The question is which of 10 nitrogen-doped crystals has a maximum gap near the Fermi level of 1.22 eV, within 0.09 eV. The maximum gap near the Fermi level is calculated for one candidate at a time with PBEsol in Quantum ESPRESSO.

The following table lists the candidates together with their change in volume per atom, taken from earlier calculations.

```
candidate,crystal structure,defect,change in volume (%)
In2Ge2O7,C2/m,"N-doped, cell of 33 atoms",0.42
Mg2ZnO3,P-3m1,"N-doped, +3% biaxial strain in the (0001) plane, cell of 24 atoms",0.41
Ta2O5,C2/m,"N-doped, cell of 28 atoms",0.84
NaAlH2CO5,Imma,"N-doped, cell of 40 atoms",0.70
MgZnGeO4,Imma,"N-doped, cell of 28 atoms",0.34
Na2PHO4,P2_1,"N-doped, cell of 32 atoms",1.28
RbLaTiO4,I4mm,"N-doped, cell of 35 atoms",0.36
Ga3PO7,R3m,"N-doped, cell of 33 atoms",0.68
KLaTi2O6,Pmm2,"N-doped, cell of 40 atoms",0.60
MgZnCdO3,P3m1,"N-doped, cell of 36 atoms",0.07
```

Earlier results for nitrogen-doped crystals show that those with a larger change in volume per atom mostly have a larger maximum gap near the Fermi level. This guides the choice of the next candidate.

1. For N-doped Ta2O5, the first candidate, the calculation gives 1.73 eV.
2. This is too high, so a crystal with a smaller change in volume per atom is taken next: N-doped NaAlH2CO5, with a change in volume per atom of 0.70 %. It gives 3.83 eV.
3. The result for N-doped NaAlH2CO5 moved away from the target, contrary to the rule of thumb, so the change in volume per atom alone does not determine the outcome. The search continues. Being above the target, the result points to a crystal with a smaller change in volume per atom. For N-doped MgZnCdO3, with 0.07 %, the calculation gives 0.24 eV.
4. A straight line through the two latest results reaches the target at a change in volume per atom near 0.24 %. With 0.34 %, N-doped MgZnGeO4 is the nearest remaining candidate and gives 1.19 eV.

This is the crystal that was looked for, and the search stops here.